The biaxial strain in the (001) plane is varied until the strain normal to the plane of ZrSi2 (Fddd) lies within 0.1 % of 1.2 %. The strain normal to the plane is obtained with PET-OMAD-S in UPET. Only the settings -3, -1.5, +1.5 and +3 % are available for calculation.

A first calculation at +3 % gives -1.2 %.

The search has so far given a value that is too low. We used the fact that a crystal that is stretched in a plane usually gets thinner across it to choose the next setting. That setting is +1.5 %. The result is -0.6 %.

A linear estimate gives about -3.0 %. The nearest setting that can be used is -3 %. It gives 1.2 %.

This run at -3 % gives 1.2 %, which meets the target of 1.2 %. The search took three runs.